### Setting the pressure to match a wanted lattice parameter a for Nb3VN4 (R-3m)

This search looks for the pressure that brings the lattice parameter a of Nb3VN4 (R-3m) to 3.0534 Å within 0.0030 Å, using UPET with PET-OMat-S. You can choose from 0, 5, 10 and 15 GPa. Other settings cannot be run.

Our first setting is 0 GPa, which gives 3.0784 Å. So far the value is too high, and pressure usually shortens the lattice parameters. That points to 10 GPa as the next setting, and it gives 3.0438 Å. From the last two runs, a linear estimate lands at about 7.2 GPa. The closest setting we have is 5 GPa. There the value is 3.0600 Å. This search finishes without a setting inside the tolerance. The target of 3.0534 Å sits between the results of the neighbouring settings 5 GPa and 10 GPa. The better of the two is 5 GPa, giving 3.0600 Å, and a straight line between them meets the target at roughly 7.0 GPa.